# Finding the share of Mo replaced by Fe at which Mo (bcc) reaches a target net spin moment per atom

Using PBEsol in VASP, we look for the share of Mo replaced by Fe that brings the net spin moment per atom of Mo (bcc) to 1.41 μB, within 0.08 μB. Keep in mind, though, that runs are possible at 25, 50, 75 and 100 % and nowhere in between.

Beginning at 50 %, the result is 0.92 μB.

That is too low, and from a single run we can't tell which way to move, so the second run goes at 25 %. It gives 0.49 μB.

Drawing a straight line through the last two points puts the target near 78 %, so we go to 75 %, the closest available setting, and get 1.39 μB.

That result is within the tolerance, and the search ends.